# Screening crystals that contain germanium by volume per atom

This search looks for a volume per atom of 44.889 Å³, within 1.000 Å³, among 12 crystals that contain germanium, calculating one candidate at a time with r2SCAN in the unnamed code. For guidance, the mean atomic mass of each candidate is given here.

```
candidate     structure  mean atomic mass (u)
CsKGe2I6            R3m                107.87
Si6GeSn           P-42m                 44.98
Si5Ge7               C2                 54.07
Cs4GeSnI11Cl         Cm                119.69
Si5GeN8             I-4                 23.22
TiGe3            I4/mmm                 66.44
MgGeO2           P2_1/m                 32.23
GeSn2Te3          P-3m1                115.47
Si3GeO8            Immm                 23.74
Ni2Pt2SiGe3          Pm                 94.19
GeSnO4          P-42_1m                 42.56
SrLaPd4Ge4       P4/mmm                 94.27
```

Among crystals that contain germanium, earlier results link a higher mean atomic mass to a larger volume per atom in most cases. The search uses this.

1. Candidate one is Ni2Pt2SiGe3, at 14.653 Å³.
2. A higher mean atomic mass should raise the result, so GeSn2Te3 (115.47 u) follows and gives 30.494 Å³.
3. Below the target. Next is Cs4GeSnI11Cl, whose mean atomic mass is higher at 119.69 u, giving 44.402 Å³.

With this result, the crystal sought is found after three runs.